To find the pressure that brings the lattice parameter c of Mg (hcp) to 5.109 Å, within a tolerance of 0.010 Å, a sequence of RPBE calculations was run with SIESTA. It should be kept in mind that the available settings are limited to 0, 2, 4, 6 and 8 GPa.

The opening run is made at 4 GPa and returns 5.040 Å. The result so far was too low, and since pressure usually shortens the lattice parameters, the next run used 0 GPa, which gave 5.180 Å. Linear estimation from the two most recent results places the target near 2.0 GPa. The closest setting on offer is 2 GPa, where the result is 5.106 Å. This value is within the tolerance of the target, so no further runs were needed, and the search was complete after three runs.